## Selection of a crystal by effective hole mass from crystals of space group C2/m

Among 9 crystals of space group C2/m, one with an effective hole mass of 1.038 mₑ, within 0.030 mₑ, was sought. Candidates were calculated one after another with rev-vdW-DF2 in VASP 6.6.1.

Earlier calculations had already given the minimum direct gap for every candidate. These values are shown in the table.

| candidate | minimum direct gap (eV) |
|---|---|
| AlSe | 2.13 |
| Sb2S2O | 1.15 |
| Ge2OF2 | 3.42 |
| W2Se3S | 1.30 |
| PtSnSe3S | 0.76 |
| In2TeSe | 0.55 |
| SiGe3O8 | 2.10 |
| HfSn2S6 | 0.82 |
| Pt3SnS8 | 1.07 |

For crystals of space group C2/m, earlier results indicated that the effective hole mass was mostly larger when the minimum direct gap was larger. Candidates were picked on that basis.

For HfSn2S6, the first candidate, the result was 0.556 mₑ.

Too low. A larger minimum direct gap was sought, and SiGe3O8, at 2.10 eV, gave 1.310 mₑ.

The last two results, joined by a straight line, pointed to a minimum direct gap of about 1.64 eV. Among the remaining crystals, W2Se3S was closest at 1.30 eV, giving 0.883 mₑ.

The search ended without a match. Based on the results so far and the rule that guided the search, the wanted crystal was expected to have a minimum direct gap between 1.30 eV and 2.10 eV, but no untried candidate fell in that range. The closest result was that of W2Se3S, at 0.883 mₑ.